### Determination of the biaxial strain in the (0001) plane giving a set in-plane stress for Mo2TeSe3 (P3m1)

For Mo2TeSe3 (P3m1), which biaxial strain in the (0001) plane gives an in-plane stress of 3.2 GPa within 0.3 GPa? Calculations with PBE+D3(BJ) in GPAW 26.7.0 decide. The admissible settings are -1.6, -0.8, +0.8 and +1.6 %, and no others.

The first run is at +0.8 % and gives 1.6 GPa. It is known that more stretching needs more tensile stress. With the value too low, the search moves to +1.6 %, which gives 3.1 GPa. This is close enough to the target, and the search ends here after two runs.